Out of 12 crystals of space group P-62m, we want the one with an effective hole mass of 0.57 mₑ, give or take 0.10 mₑ. Each candidate gets its own r2SCAN run in VASP.

Each candidate has a known band gap from earlier calculations. They are listed below.

\begin{tabular}{lr}
\hline
candidate & band gap (eV) \\
\hline
Ca2H3NO6 & 3.204 \\
Ba2H3NO6 & 3.050 \\
Mg2SnF6 & 4.372 \\
Ba3SrCa2O6 & 3.141 \\
NaCaP & 1.752 \\
Ba3Sr2CaO6 & 3.151 \\
Li5AgTe3 & 0.577 \\
KS & 1.824 \\
Rb5NaSe3 & 1.519 \\
K5NaSe3 & 1.632 \\
Mg4AsBr5 & 2.402 \\
CsS & 1.878 \\
\hline
\end{tabular}

In crystals of space group P-62m, earlier results link the two. A larger band gap mostly means a larger effective hole mass. We let that steer the choice.

We start with CsS. Its effective hole mass comes out at 2.03 mₑ. That's above the target. We go for a smaller band gap: Rb5NaSe3, with 1.519 eV. Result: 0.87 mₑ. Above target. Next is Li5AgTe3, whose band gap is smaller, at 0.577 eV. We get 0.56 mₑ. So this is the crystal we were looking for.